This search aimed to find the share of S replaced by Te that brings the volume per atom of PbS (rock salt) to 31.3 Å³, within 0.4 Å³. All runs used PBEsol in CP2K 2026.2. The possible settings were 0, 25, 50, 75 and 100 %, and runs were restricted to these.

The search began at 75 %. The result was 33.1 Å³. Because the value was too high and one run gave no direction, we made a second run at 100 %. It came out at 34.8 Å³. A straight line through the last two runs reached the target at about 49 %. The nearest available setting was 50 %, which gave 31.2 Å³. The value was within the tolerance, so we stopped after three runs.